### Searching among crystals that contain titanium for a prescribed longitudinal speed of sound

The longitudinal speed of sound is to be calculated, candidate by candidate, for 12 crystals that contain titanium until one matches 8.696 km/s within 0.100 km/s. All runs use MACE-MPA-0 in MACE. For each candidate, the mean nearest-neighbour distance is known from earlier calculations and is listed below.

| candidate | mean nearest-neighbour distance (Å) |
|---|---|
| Ti2V2WC5 (R-3m) | 2.121 |
| TiNiS2 (Imm2) | 2.307 |
| Ti4Al3Si5 (Cm) | 2.562 |
| Ba4Zr2HfTiO12 (I4/mmm) | 2.233 |
| BaSrHfTiO6 (Pmm2) | 2.129 |
| Ti3VCN3 (Amm2) | 2.080 |
| TiNi2PdGe4 (Pm) | 2.450 |
| TiNbRu2 (Heusler) | 2.707 |
| Ti3Co3Si2Sn (P-62m) | 2.404 |
| ZrTi2MoGe4 (C2/m) | 2.579 |
| Hf4TiO10 (C2/m) | 2.143 |
| TiTaNbIr9 (P4mm) | 2.758 |

For crystals that contain titanium, a lower longitudinal speed of sound has mostly been found together with a larger mean nearest-neighbour distance, and the selection relies on this. First, TiTaNbIr9 is calculated, yielding 5.724 km/s. This is too low, so a crystal with a smaller mean nearest-neighbour distance follows: TiNiS2, with 2.307 Å. It gives 5.467 km/s. Contrary to the expected trend, TiNiS2 moves the result away from the target. The mean nearest-neighbour distance is clearly not the whole story. Since the value lies below the target, we choose Ti3VCN3, a crystal with a smaller mean nearest-neighbour distance (2.080 Å). It returns 9.565 km/s. From a straight line through the latest two points, the target corresponds to a mean nearest-neighbour distance of about 2.128 Å. We calculate BaSrHfTiO6 (2.129 Å), the closest match, and obtain 6.134 km/s. A straight line through the last two results puts the target at a mean nearest-neighbour distance of about 2.092 Å. Of the remaining candidates, Ti2V2WC5 comes nearest (2.121 Å) and gives 8.678 km/s. This crystal meets the target of 8.696 km/s within the tolerance, so the search stops here.